Goal: find the pressure at which the volume per atom of AlB7N8 (Cm) equals 8.23 Å³ to within 0.05 Å³. Method: PET-OMat-S+D3(BJ) calculations in UPET 0.3.1. The available settings are 0, 1, 2 and 4 GPa. Values between them cannot be run.

We start at 2 GPa. The result is 8.49 Å³. At this point the result is too high. It is known that pressure lowers the volume per atom. Applying this, the next setting is 4 GPa, and the run gives 8.20 Å³. This lies within the tolerance around the target, and the search is complete after two runs. Exactly 8.23 Å³ would lie at about 3.79 GPa, by interpolation between the runs.